Drude plasma energy of Ru (hcp) as a function of strain along [1-100] under uniaxial stress

Calculations with r2SCAN in the unnamed code are used to find the strain along [1-100] under uniaxial stress at which Ru (hcp) has a Drude plasma energy of 8.78 eV, within 0.02 eV. Only the settings 0, +1.2, +2.4 and +3.6 % are available for runs.

The first run, at +2.4 %, gives 8.84 eV. The value exceeds the target. Since the direction is not known from a single run, a second run is made at +1.2 %, giving 8.93 eV. From a straight line through the two most recent results, the target is expected near +3.2 %. At +3.6 %, the closest available setting, 8.74 eV is obtained. 8.78 eV is bracketed by the results for +2.4 % and +3.6 %, two neighbouring settings, but neither result is within the tolerance, so no setting is found. The nearest result, 8.74 eV, was obtained for +3.6 %. Interpolation along a straight line between the two gives about +3.1 %.